# The strain normal to the plane of InAuPdPt (Pmm2) as a function of biaxial strain in the (001) plane

The question is which biaxial strain in the (001) plane gives InAuPdPt (Pmm2) a strain normal to the plane of 0.96 %, within 0.10 %. Runs at several settings with PET-OMat-S in UPET 0.3.1 answer it. For reference, the available settings are -1, -0.5, +0.5 and +1 %, and no others.

At -0.5 %, the first calculation yields 0.57 %.

The value so far is too low. Since a crystal that is stretched in a plane usually gets thinner across it, the next run moves to -1 %, which gives 1.20 %.

The search ends without a match. The target of 0.96 % lies between the results for -1 % and -0.5 %, two neighbouring settings, but neither is within the tolerance. The closest is -1 %, with 1.20 %. A straight line between the two results reaches the target at about -0.81 %.